Effective electron mass across crystals that contain gallium: a screening study

One candidate at a time, the effective electron mass of 14 crystals that contain gallium is calculated with r2SCAN in VASP until one lies within 0.020 mₑ of 0.331 mₑ. Structures used here come from an earlier relaxation with PBEsol.

Listed below is the band gap of every candidate, as obtained in earlier calculations.

```
candidate    structure  band gap (eV)
AlGa4As3P2         R3m          1.369
ScGa3O6            R-3          4.165
ScGa2InO6           R3          3.512
Al2Ga4SbAs5         Cm          0.598
Sc2GaInO6        P-6m2          2.964
Al2GaInSb4          Cm          0.804
Sc2GaBN4            Pm          2.240
AlGa2In3N6          Cm          1.066
AlGa3Sb4           R3m          0.591
Li3AlGa2O6        C2/m          5.286
Al2GaPN2            Cm          0.388
Li3Al2GaO6        C2/m          6.043
Ga5As4P            R3m          1.150
AlGaIn2Se4          Pm          1.076
```

The choice draws on earlier results for crystals that contain gallium: those with a larger band gap mostly show a larger effective electron mass. Starting with Sc2GaBN4, the calculation gives 0.826 mₑ. With the result too high, Al2GaPN2 is chosen for its smaller band gap of 0.388 eV. It yields 0.313 mₑ. After two runs, Al2GaPN2 reaches 0.313 mₑ and so meets the target of 0.331 mₑ.